We searched for the biaxial strain in the (001) plane that gave ZrHf2TiO8 (Pmm2) a strain normal to the plane of 1.32 %, within 0.30 %. The calculations used MACE-MPA-0 in MACE. The answer had to come from runs at -2, -1, +1 and +2 %. Those were the only settings allowed.

A first run at +1 % came out at -1.46 %. So far the result was too low. It is known that a crystal that is stretched in a plane usually gets thinner across it. That pointed to -1 % as the next setting. The run gave 1.47 %. This lay within the tolerance of the target, so we stopped.